Picking a crystal by its volume per atom among crystals with the Heusler structure

Take 11 crystals with the Heusler structure. We're looking for a volume per atom of 17.02 Å³, to within 0.40 Å³. We compute one candidate at a time, with PET-OMat-S in UPET.

The table lists the mean atomic mass for each candidate. We have those numbers already.

```
candidate,mean atomic mass (u)
Li2TiAl,22.18
Zr2HfAl,96.98
HfCo2Sn,103.77
MnPt2Sn,140.95
Ti2FeCo,52.63
Y2NiIr,107.18
MnAlFe2,48.40
TiFe2Si,46.91
LiInAg2,84.38
Li2GdIn,71.49
LiAl2Rh,40.95
```

Earlier results on crystals with the Heusler structure tell us something. Mean atomic masses and volumes per atom mostly rise together there. A higher mean atomic mass points to a larger volume per atom. That guides the search.

The first run is TiFe2Si, and it gives 11.48 Å³. Below target. Next is HfCo2Sn, whose mean atomic mass is higher, at 103.77 u. We get 15.24 Å³. The straight line through the last two results hits the target near 130.69 u in mean atomic mass. Of the crystals left, MnPt2Sn is nearest, with 140.95 u. It comes out at 16.75 Å³. That is close enough to 17.02 Å³. We are done after three runs.